The aim is to find which of 11 crystals that contain rhodium has a mean nearest-neighbour distance of 2.5410 Å, within 0.0080 Å. The mean nearest-neighbour distance is calculated for one candidate at a time with r2SCAN+rVV10 in VASP 6.6.1.

The mean atomic mass of each candidate is already known and is listed below.

| candidate | structure | mean atomic mass (u) |
|---|---|---|
| YRh2Ge2 | I4/mmm | 88.0 |
| KRh2P2 | I4/mmm | 61.4 |
| Pt2Rh | I4/mmm | 164.4 |
| PtRh | P4/mmm | 149.0 |
| NaTl2RhF6 | Fm-3m | 64.9 |
| Nb3AlRhMo3 | Pmm2 | 87.1 |
| PdRh3 | Cu3Au type | 103.8 |
| Rh7W | Fm-3m | 113.0 |
| ScAlRh2 | P4/mmm | 69.4 |
| LiLuRhSb | F-43m | 101.6 |
| RhRu5 | P-3m1 | 101.4 |

The choice was guided by earlier results for crystals that contain rhodium, in which a higher mean atomic mass mostly comes with a larger mean nearest-neighbour distance. The first candidate is PtRh, with a mean nearest-neighbour distance of 2.7304 Å. Too high a value calls for a lower mean atomic mass. The next candidate, Rh7W with 113.0 u, gives 2.6939 Å. Because the result is too high, Nb3AlRhMo3 is calculated next, as its mean atomic mass of 87.1 u is lower. It gives 2.5914 Å. From the last two results, a linear estimate gives roughly 74.4 u for the mean atomic mass. The candidate left that comes nearest is ScAlRh2 (69.4 u). It gives 2.6767 Å. The value for ScAlRh2 is further from the target than expected from its mean atomic mass, which shows that mean atomic mass is not all that counts. Since the value is too high, the next candidate should have a lower mean atomic mass. KRh2P2 (61.4 u) is chosen and gives 2.5375 Å. This crystal is therefore the one that was looked for.